We are looking for a crystal with a formation energy of −2.98 eV/atom, within 0.08 eV/atom, among 13 crystals of space group Imm2. The formation energy of each candidate is calculated with MACE-MPA-0 in MACE 0.3.16, one by one. We can start from earlier results, which give the following values of volume per atom for the candidates.

\begin{tabular}{lr}
\hline
candidate & volume per atom (Å³) \\
\hline
Sr2TaS2O2 & 19.77 \\
Mg2Zn2CdO5 & 13.15 \\
Cd4HgTe5 & 36.86 \\
HfTiNbO6 & 10.40 \\
Mg2Zn2CdSe5 & 26.31 \\
Al4InAs2P3 & 22.74 \\
NbIrRu2O8 & 11.34 \\
Cu2GeS3 & 18.67 \\
Mg2Zn2CdS5 & 22.53 \\
Co3PtRuSi10 & 14.03 \\
MgCdSn2O4 & 17.78 \\
Mg2CdSnO4 & 16.39 \\
Si3Ge2Sn & 23.54 \\
\hline
\end{tabular}

Among crystals of space group Imm2, a larger volume per atom has mostly gone together with a higher formation energy in earlier results. That helps decide which candidate to try.

Our first calculation, for Mg2Zn2CdO5, gives −1.94 eV/atom. The value lies above the target. A crystal with a smaller volume per atom should help, so HfTiNbO6 (10.40 Å³) is next, giving −3.02 eV/atom. That matches the target of −2.98 eV/atom, so this crystal is the one the search was after.